## Which of the crystals of three elements has the wanted shear modulus

We search 9 crystals of three elements for a shear modulus of 111.2 GPa, within 4.0 GPa, calculating one candidate at a time with PBEsol in CP2K 2026.2.

The candidates and their mean nearest-neighbour distances, as found in earlier calculations, are these:

| candidate | structure | mean nearest-neighbour distance (Å) |
|---|---|---|
| AlWSe4 | C2/m | 2.4776 |
| CsCaBr3 | cubic perovskite | 3.0641 |
| ZnSiN2 | P3m1 | 1.7839 |
| Sr3ZnO | Pm-3m | 2.7866 |
| BaSrCa8 | P4/m | 3.9002 |
| HfWN2 | P-6 | 2.0524 |
| ZrSO | P2_13 | 2.2522 |
| ZrPb2O6 | P-3m1 | 2.2451 |
| Ca4S3O | Pm-3m | 2.7564 |

The choice of candidate follows a pattern seen earlier for crystals of three elements. Where the mean nearest-neighbour distance is larger, the shear modulus is mostly lower.

Starting with HfWN2, we obtain a shear modulus of 178.9 GPa. Since the value exceeds the target, Sr3ZnO follows, with a larger mean nearest-neighbour distance of 2.7866 Å. It yields 20.4 GPa. A straight line through the last two results puts the target at a mean nearest-neighbour distance of about 2.3660 Å. Of the remaining candidates, AlWSe4 comes nearest, with 2.4776 Å, and it gives 37.6 GPa. The result is below the target. We turn to ZrPb2O6, whose mean nearest-neighbour distance is smaller at 2.2451 Å, and obtain 58.1 GPa. No crystal meeting the condition was found in four runs. Taken together with the guiding rule, the results narrow the wanted mean nearest-neighbour distance to the interval between 2.0524 Å and 2.2451 Å. The untried candidates all lie outside it, so the search ends. The closest value obtained was 58.1 GPa, for ZrPb2O6.